For Sr2ScRuO6 (R-3), a lattice parameter c of 13.689 Å is wanted, with a tolerance of 0.020 Å. The share of Sr replaced by Ca is changed from run to run, and the lattice parameter c is calculated each time with PBE in VASP. Runs are restricted to a fixed set of settings, namely 0, 25, 50, 75 and 100 %.

The first run is made at 75 %, and a value of 13.604 Å is obtained. Here the result lies too low. To find out which way to go, a second run is needed, and it is made at 100 %. A value of 13.501 Å is obtained.

From the last two runs, a straight line gives about 54 % for the target. The closest available setting, 50 %, is chosen, and 13.687 Å is found. The result is close enough to the target, 13.689 Å, and no further runs are needed. In total, three runs were made.